## Progress report: biaxial strain in the (0001) plane and the minimum optical phonon frequency of Li3P (P6_3/mmc)

My target is a minimum optical phonon frequency of 129.61 cm⁻¹ for Li3P (P6_3/mmc), with a tolerance of 0.50 cm⁻¹. I vary the biaxial strain in the (0001) plane and calculate each setting with PBEsol+D3 in GPAW. I can only run calculations at the following settings: -2, -1, 0, +1 and +2 %.

At 0 % I get 127.64 cm⁻¹. This is too low. One run does not tell me which direction to go, so I made a second run at -1 %, which gives 129.86 cm⁻¹. This result lies within the tolerance, and I ended the search at this point. The runs, interpolated, give about -0.89 % as the setting for exactly 129.61 cm⁻¹.